We sought, among 15 crystals that contain arsenic, a crystal with a band gap of 1.128 eV to within 0.050 eV. Candidates were calculated one after another with PBEsol+D3(BJ) using VASP.

For each candidate, the volume per atom is already available from earlier calculations and is given in the table below.

| candidate | structure | volume per atom (Å³) |
|---|---|---|
| ZnGeAs2 | I-42d | 21.83 |
| Al2In2SbAs3 | Pm | 26.17 |
| AlIn3As4 | P-43m | 25.97 |
| ZnCdAsCl | R3m | 25.52 |
| In4As3P | Amm2 | 26.70 |
| Al2In4As5P | P3m1 | 25.14 |
| Al4As3P | Pmm2 | 21.70 |
| CdGeAs2 | I-42d | 24.37 |
| ZnCdAsBr | R3m | 26.93 |
| TlAs | zinc blende | 29.29 |
| AlGa2As3 | P3m1 | 22.12 |
| Al4SbAs3 | P-43m | 23.77 |
| GaAlAs2 | P3m1 | 22.16 |
| Ga2In2SbAs3 | Pm | 25.90 |
| Al4As3P | Amm2 | 21.71 |

Earlier results establish a tendency within crystals that contain arsenic: those with a larger volume per atom mostly have a smaller band gap. The candidates were chosen with this in mind. The calculation for ZnGeAs2, taken first, gives 0.310 eV. The value lies below the target. The next candidate, Al4As3P (Pmm2), has a smaller volume per atom of 21.70 Å³ and gives 1.142 eV. The search concludes with Al4As3P (Pmm2), whose value of 1.142 eV meets the target after two runs.